Calculations with PET-MAD-S 1.6 in UPET 0.3.1 serve to find the share of In replaced by Al that brings the film height of GaIn3Se4 (single layer) to 4.833 Å, to within 0.030 Å. Calculations are available only at 0, 33.3, 66.7, 83.3 and 100 %, so the answer must be chosen from these settings.

At 0 %, the starting point, the result is 5.337 Å. The value from the first run, made at a limiting setting, exceeds the target. The search therefore continues on the only side left, where 33.3 % gives 5.106 Å. A linear estimate places the target at about 73 %. At 66.7 %, the nearest available setting, the result is 5.060 Å. Moving on in the same direction to 83.3 % gives 4.935 Å, since the previous step had not gone far enough. A straight line through the two latest results gives about 97 % for the target. The nearest available setting, 100 %, yields 4.816 Å. The result is within the tolerance, which ends the search after five runs.